## Which of the films that contain sulfur has the electron affinity we want

We're looking through 9 films that contain sulfur for an electron affinity of 4.69 eV, with a tolerance of 0.10 eV. The electron affinity of each candidate is calculated with SCAN in VASP as we go. One thing to keep in mind is that the structures were relaxed beforehand with a different method, PBEsol. The table below lists the band gap of each candidate, known from earlier calculations.

| candidate | crystal structure | film | band gap (eV) |
|---|---|---|---|
| ScAl5SeC3S2(10-10) | – | 10 Å, Sc at the surface | 1.806 |
| ZnCd2SeS2(010) | Imm2 | 18.2 Å | 1.737 |
| Hg2SeS(11-20) | P3m1 | 8.5 Å | 1.048 |
| CdHgSeS(11-20) | R3m | 8.5 Å | 1.291 |
| Cd5Se2S3(11-20) | R3m | 6.3 Å | 2.008 |
| Pb2SeS(11-20) | P3m1 | 5.0 Å | 1.886 |
| SnS(010) | Pnma | 8.1 Å | 1.307 |
| Na2SO4(001) | Fddd | 15.4 Å | 5.574 |
| BaS2(010) | C2/c | 7.0 Å | 1.587 |

Here is what guides the choice: among films that contain sulfur, a larger band gap mostly goes with a smaller electron affinity, going by earlier results.

1. Starting with CdHgSeS(11-20), we get an electron affinity of 4.55 eV.
2. This undershoots. The search turns to Hg2SeS(11-20), whose band gap is smaller at 1.048 eV. The result is 4.68 eV.

This is the crystal that meets 4.69 eV, and we stop.